This search looks for the shear strain between [001] and [110] that gives SrSe (rock salt) a minimum direct gap of 3.966 eV ± 0.004 eV. The runs are made with G0W0@PBE in VASP. The structures were not relaxed with the method used here. They were relaxed with LDA first. Runs are possible only at 0, +1.2, +2.4 and +3.6 %.

The search starts at 0 %. The result is 4.024 eV. The first run used an end setting. Its result is too high. So the remaining candidates all lie on one side. The run at +1.2 % comes next. It yields 3.997 eV. By a straight line through the last two results, the target lies at about +2.6 %. The nearest setting available is +2.4 %. There the result is 3.967 eV. The result is close enough to the target. No further runs are needed.